Target: a density of 6.19 g/cm³, within 0.10 g/cm³, among 10 crystals that contain zirconium. Each candidate is calculated in turn with MACE-MPA-0 in MACE 0.3.16. The mean atomic mass of every candidate is already known and is listed below.

```json
[
  {"candidate": "Zr2AlBiTe2", "structure": "P-4m2", "mean atomic mass (u)": 112},
  {"candidate": "Zr3GeO8", "structure": "C2/m", "mean atomic mass (u)": 40},
  {"candidate": "Zr2AlN3", "structure": "I4/mmm", "mean atomic mass (u)": 42},
  {"candidate": "Zr4Hf2C3N3", "structure": "C2/m", "mean atomic mass (u)": 67},
  {"candidate": "ZrVSiC", "structure": "R3m", "mean atomic mass (u)": 46},
  {"candidate": "ZrHfTiO6", "structure": "Imm2", "mean atomic mass (u)": 46},
  {"candidate": "BaZrS3", "structure": "Pnma", "mean atomic mass (u)": 65},
  {"candidate": "Zr3VO8", "structure": "Pm-3m", "mean atomic mass (u)": 38},
  {"candidate": "ZrHfSn2O8", "structure": "I-4", "mean atomic mass (u)": 53},
  {"candidate": "Zr3TiO8", "structure": "Amm2", "mean atomic mass (u)": 37}
]
```

Within crystals that contain zirconium, the mean atomic mass and the density have tended to rise together: those with a higher mean atomic mass mostly have a higher density. This informs the choice.

A first calculation for ZrHfTiO6 returns 7.20 g/cm³. Too high. Moving to a lower mean atomic mass, the next candidate is Zr3TiO8 (37 u), which gives 5.43 g/cm³. Since the result falls short, Zr2AlN3 is chosen for its higher mean atomic mass of 42 u. Result: 6.12 g/cm³. The crystal meets the requirement, so no further candidates are checked. Total: three runs.